At which biaxial strain in the (10-10) plane does the volume per atom of TiMoN2 (P-6m2) come to 9.84 Å³, within 0.02 Å³? We answer this with PBE calculations in SIESTA. Runs are available at -3, -2, -1 and 0 % and at no other setting.

A first calculation at 0 % gives 9.99 Å³.

With the value too high, the study turns to the side that the physics favours, because stretching a crystal usually gives it more volume. It runs -1 % and obtains 9.84 Å³. The value is close enough to the target, so the search concludes after two runs.